We seek the strain along [100] under uniaxial stress for which the volume per atom of Cu2ZnSnS4 (I-42m) equals 19.81 Å³ within 0.01 Å³. The calculations are done with r2SCANh using the unnamed code. Runs were possible only at the settings 0, +0.75, +1.5 and +2.25 %.

Run one is at +1.5 %, with a result of 19.88 Å³. The result so far is too high. It is known that stretching a crystal usually gives it more volume. The next run therefore uses +0.75 %. It gives 19.85 Å³. Fitting a straight line to the last two runs points to about -0.25 %. We take 0 % as the nearest option. The result is 19.81 Å³. The tolerance is met, and the search stops after three runs.